**Search among films that contain sodium for a given surface energy**

The target was a surface energy of 1.159 J/m², within 0.040 J/m², among 11 films that contain sodium. Each candidate was calculated separately with CHGNet 0.3.0 in the chgnet package. Values of the mean nearest-neighbour distance, taken from earlier calculations, were available for all candidates and are listed below.

```
candidate        crystal structure    film  mean nearest-neighbour distance (Å)
NaLaO2(110)               I4_1/amd   8.5 Å                                2.314
NaSbO3(11-20)                  R-3  10.7 Å                                2.059
NaCrSeS(11-20)                 R3m   5.5 Å                                2.504
NaSn2As2(11-20)               R-3m   4.1 Å                                2.701
NaVO3(001)                    C2/c  11.2 Å                                1.843
NaC(110)                  I4_1/acd  11.8 Å                                1.904
NaTaO3(11-20)                  R3c   8.2 Å                                2.017
NaSi2N3(110)                Cmc2_1  14.3 Å                                1.826
NaAlO2(11-20)                 R-3m   4.3 Å                                1.959
NaCu4S4(11-20)               P-3m1   3.8 Å                                2.208
Na2MnCl4(010)                 Pbam   5.9 Å                                2.549
```

The choice of candidates followed earlier results for films that contain sodium, in which a larger mean nearest-neighbour distance mostly came with a lower surface energy.

1. The search started with NaCu4S4(11-20), for which the result was 0.229 J/m².
2. Since the value was below the target, the search moved to a smaller mean nearest-neighbour distance with NaSi2N3(110), at 1.826 Å, which gave 1.133 J/m².

This crystal was the one sought, and no further candidates were examined.